# Choosing the thickness of a film with (0001) faces for a set work function in Ti (hcp)

At which thickness of a film with (0001) faces does the work function of Ti (hcp) reach 4.559 eV, within 0.005 eV? Calculations with PBEsol in VASP answer this. Results can be obtained at 4.6, 6.9, 9.2 and 11.5 Å only.

The first run, at 9.2 Å, gives 4.550 eV. This is too low. One run does not show which way to go, so a second run follows at 11.5 Å. It gives 4.562 eV. This is within the tolerance. The search ends.